# Biaxial strain in the (001) plane required for a target band gap in ZrO2 (P4_2/nmc)

This section determines the biaxial strain in the (001) plane for which ZrO2 (P4_2/nmc) has a band gap of 3.835 eV, with a tolerance of 0.030 eV. The calculations were done with PySCF 2.15.1 at the PBEsol level. Settings other than 0, +1, +2 and +3 % cannot be run.

The search starts at 0 %, with a result of 4.044 eV. The first run used a setting at one end of the range, and its result was too high. Only settings on one side of it remain, so +2 % is run next. It gives 3.630 eV.

The linear estimate is +1.0 %. The next run is therefore at +1 %, and it gives 3.836 eV. This is within the tolerance, and the search ends.